The effective electron mass of crystals that contain oxygen: a search for a given value

This search aimed to find, among 10 crystals that contain oxygen, one whose effective electron mass came within 0.06 mₑ of 0.63 mₑ. Each candidate was calculated in turn with PBE using VASP 6.6.1. The table below lists the minimum direct gap of the candidates, as obtained in earlier calculations.

```
candidate  structure  minimum direct gap (eV)
TiSiCO6           P2                     3.68
RbLiTa2O6        R3m                     2.72
ScTaSn2O6       Amm2                     2.56
MgBe3O4        I-42m                     5.69
MgIn2O4       spinel                     1.83
Hf2SiSnO8         P2                     3.70
Na3TaH6O7         R3                     4.64
MgZn2CdO4        R3m                     0.53
TaHO3            R-3                     3.07
YTaO4         I4_1md                     3.58
```

Previous results for crystals that contain oxygen indicated that the minimum direct gap and the effective electron mass mostly rose together, with a larger minimum direct gap usually meaning a larger effective electron mass. This informed the selection.

1. The search began with MgZn2CdO4, which gave 0.16 mₑ.
2. Since the result was too low, the next candidate was chosen with a larger minimum direct gap. This was MgIn2O4 (1.83 eV), which gave 0.25 mₑ.
3. As the result lay below the target, ScTaSn2O6 was taken next for its larger minimum direct gap of 2.56 eV, and it gave 0.40 mₑ.
4. A straight line through the last two results placed the target at a minimum direct gap of about 3.68 eV. Of the remaining candidates, TiSiCO6 came nearest, with 3.68 eV, and gave 2.51 mₑ.
5. From the last two results, a straight line suggested a minimum direct gap of about 2.68 eV. Among those left, RbLiTa2O6 was nearest at 2.72 eV, and its result was 0.70 mₑ.

No candidate was found to meet the requirement. From the computed values and the search rule, the minimum direct gap of the wanted crystal was expected to lie between 2.56 eV and 2.72 eV. None of the candidates not yet calculated fell there. The best result remained 0.70 mₑ, obtained for RbLiTa2O6, after five runs in total.